This section describes a search for the thickness of a film with (010) faces that brings the electron affinity of MgZn2O3 (Imm2) to 3.76 eV, within a tolerance of 0.03 eV. All runs used HSE06@PBE in GPAW. The geometries entering these calculations come from a prior relaxation with PBEsol. Only the settings 4.8, 9.7, 14.5 and 19.4 Å are accessible in these calculations.

At 14.5 Å, the first calculation yields 4.31 eV.

The value is above the target. Since one run alone cannot tell us which way to go, we tried 9.7 Å next and obtained 4.17 eV.

This moved toward the target but fell short of it. Going further, to 4.8 Å, gives 3.76 eV.

This is within the tolerance of the target, and the search ends here.